The task is to find the biaxial strain in the (001) plane at which CeFeSi (P4/nmm) has a density of 6.93 g/cm³, within 0.01 g/cm³, using PBEsol in VASP 6.6.1. The choice is limited to 0, +0.75, +1.5 and +2.25 %, since runs are possible only there.

The search starts at 0 %, which gives 7.11 g/cm³.

+1.5 % comes next and gives 6.97 g/cm³. It was chosen because the value so far is too high and stretching a crystal usually lowers its density.

A linear estimate from the last two runs puts the target near +1.93 %. The closest available setting is +2.25 %, which gives 6.90 g/cm³.

The target of 6.93 g/cm³ falls between the results for the adjacent settings +1.5 % and +2.25 %, and neither is within the tolerance. Interpolation gives about +1.93 %. Of the settings available, +2.25 % is closest, with 6.90 g/cm³.